**Search for the pressure that sets the mean nearest-neighbour distance of ZnTe (wurtzite)**

We determine, with PBEsol calculations in VASP, the pressure that brings the mean nearest-neighbour distance of ZnTe (wurtzite) to 2.6265 Å within 0.0040 Å. The available settings are limited to 0, 1.5, 3 and 6 GPa.

A first calculation at 6 GPa gives 2.5450 Å. Given that pressure usually brings the atoms closer together and that the present value is too low, the next run uses 3 GPa. Its result is 2.5815 Å. From a linear estimate through the last two points, the target lies at about -0.7 GPa. The run at the nearest available setting, 0 GPa, gives 2.6269 Å. The target value 2.6265 Å is reached within the tolerance, which ends the search.